## Finding the biaxial strain in the (001) plane that gives V2O5 (P2_1/m) a chosen maximum zone-centre phonon frequency without LO shift

We want to know at which biaxial strain in the (001) plane the maximum zone-centre phonon frequency without LO shift of V2O5 (P2_1/m) comes to 1083.32 cm⁻¹, allowing a deviation of 0.60 cm⁻¹. Calculations with PET-OMAD-S+D3(BJ) in UPET 0.3.1 give the answer. Calculations are available at -2.4, -1.2, 0, +1.2 and +2.4 % and at no other settings.

We start at 0 %. This gives 1077.53 cm⁻¹. That is too low. To find out which way to move, a second run at +2.4 % is needed. It gives 1071.51 cm⁻¹. If we draw a straight line through the last two results, it meets the target at roughly -2.3 %. We use the closest setting, -2.4 %, and obtain 1083.44 cm⁻¹. That is close enough to 1083.32 cm⁻¹, and no further runs are needed.

The runs discussed above are gathered in the following table, listed in the order they were carried out.

| strain (%) | max. phonon at Γ, no LO shift (cm⁻¹) |
|---|---|
| 0 | 1077.53 |
| 2.4 | 1071.51 |
| -2.4 | 1083.44 |